Our question is which of 11 crystals that contain zirconium has a formation energy of −1.784 eV/atom, allowing a tolerance of 0.100 eV/atom. We calculate the formation energy with SevenNet-0 in SevenNet, one candidate after another. The following table lists the candidates together with their mean atomic mass, which is already known.

```
candidate           mean atomic mass (u)
ZrSiSe4 (I4_1/amd)                    73
Zr3TiO8 (Amm2)                        37
SrZrNi2Sb2 (R3m)                      90
ZrHfO4 (Pnc2)                         56
Ba2ZrTiO6 (Pmm2)                      51
Y2Sc2ZrHfO10 (Cm)                     44
Zr3HfN4 (P4/mmm)                      64
Zr3HfMn8 (P3m1)                       74
ZrHf2TiN4 (R3m)                       69
Zr2NbMn8Al (P3m1)                     62
ZrTaN2 (P4/mmm)                       75
```

For crystals that contain zirconium, earlier results suggest that a higher mean atomic mass usually goes together with a higher formation energy. This gives us a useful hint about which candidate to try next. The first candidate is SrZrNi2Sb2, and the calculation gives a formation energy of −0.712 eV/atom. To bring the value down toward the target, we pick a crystal with a lower mean atomic mass, namely ZrTaN2 with 75 u. It yields −1.316 eV/atom. Since the result is too high, the next candidate should have a lower mean atomic mass. ZrHf2TiN4, at 69 u, gives −1.764 eV/atom. With this result we have found the crystal we were after, and no further calculations are needed. In total, the search for −1.784 eV/atom took three runs.